Calculations with SevenNet-0 in SevenNet 0.13.0, made one candidate at a time, are used to find which of 15 crystals of space group I422 reaches a density of 9.2 g/cm³, within 0.3 g/cm³.

The mean atomic mass of each candidate is already known, and is listed below.

\begin{tabular}{lr}
\hline
candidate & mean atomic mass (u) \\
\hline
In4NiAg & 104.31 \\
CoHgPb4 & 181.39 \\
YGa3Te4 & 101.06 \\
NiHgPb4 & 181.35 \\
Al4CuRu & 45.42 \\
SrCaPd8Sn4 & 103.85 \\
MnRuSn4 & 105.14 \\
HgPtPb4 & 204.08 \\
Al4CuPt & 61.09 \\
YIn3Te4 & 117.97 \\
MnCoSn4 & 98.12 \\
YAl3Te4 & 85.03 \\
HgRhPb4 & 188.72 \\
SrCaCo8Sn4 & 76.71 \\
In4CuAu & 119.97 \\
\hline
\end{tabular}

Previous results for crystals of space group I422 suggest a useful rule: where the mean atomic mass is higher, the density is mostly higher too. The search makes use of this. First up is YIn3Te4: its density comes out at 6.4 g/cm³. To bring the value up, the next choice has a higher mean atomic mass: NiHgPb4, at 181.35 u, giving 11.5 g/cm³. Since the value is above the target, a crystal with a lower mean atomic mass comes next. In4CuAu, whose mean atomic mass is 119.97 u, yields 9.1 g/cm³. With that result, the search has found its crystal, after three runs.